Locating the pressure at which LaSe (rock salt) reaches a set density

The task is to find the pressure that puts the density of LaSe (rock salt) at 6.49 g/cm³, with a tolerance of 0.02 g/cm³. We calculate with rev-vdW-DF2, using CP2K. The available settings are 0, 1.5, 3 and 6 GPa. There are no runs at any other setting.

We start at 0 GPa. That gives 6.37 g/cm³.

We know that pressure raises the density. With the current value too low, that points to 3 GPa, and the run there gives 6.61 g/cm³.

Draw a straight line through the last two points: it hits the target near 1.5 GPa. We take 1.5 GPa, the closest setting, and get 6.49 g/cm³.

That is within the tolerance, so the search stops here.